At which share of In replaced by Al does GaIn3O6 (R3) have a volume per atom of 11.58 Å³, within 0.30 Å³? To find out, we run MACE-MPA-0+D3(BJ) calculations in MACE 0.3.16 at several settings. Here the available settings are 0, 33.3, 66.7 and 100 %, and results exist for no others.

We begin at 100 % and obtain 8.87 Å³.
We started at one end of the available settings, and the value there is too low. Only the settings on the opposite side can help, so the next run uses 33.3 % and yields 10.78 Å³.
A straight line through the last two runs reaches the target at about 5 %. The nearest available setting is 0 %, which gives 12.11 Å³.
The search therefore stops without success. The results for 0 % and 33.3 %, two neighbouring settings, enclose 11.58 Å³, but neither is within the tolerance. We report 0 % as the closest, with 12.11 Å³, and note that a straight line between the two results reaches the target at about 13 %.